This search looks for the pressure at which the mean nearest-neighbour distance of OsO2 (rutile) comes to 1.931 Å, within 0.001 Å, using PET-OMAD-S in UPET. For this question, the workflow performs runs at 0, 2.5, 5 and 7.5 GPa and at no intermediate setting.

Starting at 0 GPa, the calculation gives 1.944 Å. The value so far is too high. Since pressure usually brings the atoms closer together, the search moves to 5 GPa, which gives 1.932 Å. The result matches the target of 1.931 Å within the tolerance, and the search stops after two runs.